### Finding the strain along [111] under uniaxial stress at which Al2Au (antifluorite) reaches a given transverse strain

At which strain along [111] under uniaxial stress does the transverse strain of Al2Au (antifluorite) reach -0.128 %, within 0.030 %? PBEsol calculations in the unnamed plane-wave code answer this. Calculations are available only at the following settings: -1, -0.5, +0.5 and +1 %.

The search begins at -1 %, with a result of 0.286 %.

Because a crystal that is stretched in one direction usually shrinks across it and the value so far is too high, +0.5 % is the setting to try next. It gives -0.144 %. This meets the target of -0.128 %: +0.5 % gives -0.144 %, after two runs.